Task: find which of 10 crystals of three elements has a band gap of 2.12 eV, within 0.10 eV. Band gap is calculated one candidate at a time with mBJ in VASP 6.6.1. Before the calculations, each structure was relaxed with PBE. The table gives the known mean atomic mass of every candidate.

\begin{tabular}{lr}
\hline
candidate & mean atomic mass (u) \\
\hline
Ga2InN3 (P-3m1) & 49.38 \\
CsRbI8 (Pc) & 123.36 \\
YInN2 (R-3m) & 57.94 \\
NaYSe2 (R-3m) & 67.46 \\
HfSi3C4 (P3m1) & 38.85 \\
Pb2TeSe (R-3m) & 155.24 \\
HfPbO3 (cubic perovskite) & 86.74 \\
K2SiO3 (C2/c) & 25.71 \\
ZnCO3 (R-3c) & 25.08 \\
SnSiO4 (P6\_3) & 35.13 \\
\hline
\end{tabular}

Among crystals of three elements, a higher mean atomic mass has mostly gone with a smaller band gap in earlier results. The search uses this to choose candidates.

Candidate one, SnSiO4, yields 5.19 eV. To bring the value down, CsRbI8 (mean atomic mass 123.36 u, so higher) is tried: 2.11 eV. The target is met within the tolerance, and this crystal ends the search.